The aim here is an in-plane stress of −2.7 GPa for Al2Ga3As5 (I-4m2), to within 0.2 GPa, by adjusting the biaxial strain in the (001) plane. Each trial is a calculation with r2SCAN in VASP. It helps to keep in mind that the calculations cover just -2, -1, +1 and +2 %, and nothing beyond these settings.

We begin at +2 %, which gives 2.3 GPa. The value so far is too high. Since more stretching needs more tensile stress, the next setting to try is −1 %, on the side this points to. It gives −1.3 GPa. If the result changed in a straight line, the target would lie at about −2.2 %. The run at −2 %, the nearest available setting, gives −2.6 GPa. The value now falls within the accepted range around the target, so the search is complete after three runs.